It is to be determined at which strain along [010] under uniaxial stress the band gap of NaHO (Cmcm) is 2.893 eV, with a tolerance of 0.007 eV. PBE calculations in SIESTA are used for this. Only the settings -4.5, -3, -1.5 and 0 % are available for the runs.

A first run was made at -3 %, giving 2.942 eV.

The result is too high. Since one run does not show which way to go, a second run was made at 0 %, giving 2.844 eV.

A straight line through the last two runs reaches the target at about -1.5 %. The nearest available setting, -1.5 %, was run next and gave 2.894 eV.

The tolerance is met, so the search is ended here.